Problem: at which biaxial strain in the (10-10) plane does the band gap of Al3SbAs2 (P3m1) reach 0.946 eV, within 0.010 eV? Calculations with r2SCAN+rVV10 in VASP 6.6.1 answer this. Results can be obtained for 0, +0.5, +1 and +1.5 %, and for no other settings.

Run one is made at 0 % and gives 0.976 eV.

Result of the first run: too high, at an extreme setting. That leaves the settings on one side only. Next: +0.5 %, which gives 0.918 eV. The target of 0.946 eV lies between the results for 0 % and +0.5 %, which are neighbouring settings, but neither result is within the tolerance. The closest is +0.5 %, with 0.918 eV. A straight line between the two results reaches the target at about +0.26 %.